Selection of a crystal by minimum direct gap from crystals that contain arsenic

We sought, among 14 crystals that contain arsenic, a crystal with a minimum direct gap of 0.249 eV to within 0.060 eV. Candidates were calculated one after another with HSE06 using PySCF 2.15.1. The crystal structures had previously been relaxed with PBEsol. For all candidates, the mean atomic mass is known in advance, as listed below.

| candidate | mean atomic mass (u) |
|---|---|
| GaInSbAs (P3m1) | 95 |
| Al2AsP (P-4m2) | 40 |
| Al2InAs3 (P3m1) | 66 |
| Al3SbAs2 (P3m1) | 59 |
| AlInAsP (Pmm2) | 62 |
| Ga2InAs3 (Imm2) | 80 |
| AlIn2As3 (P3m1) | 80 |
| B4Sb2AsP (P3m1) | 49 |
| AlInAs2 (R3m) | 73 |
| KSnAs (P6_3mc) | 78 |
| AlInSbAs (P3m1) | 85 |
| Ca2Sc2As2C (P-6m2) | 47 |
| KCdAs (P4/nmm) | 75 |
| B4SbAs3 (P-43m) | 49 |

Among crystals that contain arsenic, a higher mean atomic mass has mostly been found together with a smaller minimum direct gap in earlier results, and the selection of candidates was guided accordingly. The search started with Al2InAs3, whose minimum direct gap comes out as 1.597 eV. Since the result is too high, GaInSbAs, whose mean atomic mass is higher at 95 u, was calculated next, giving 0.263 eV. The result lies within the tolerance, and this crystal is therefore the one sought.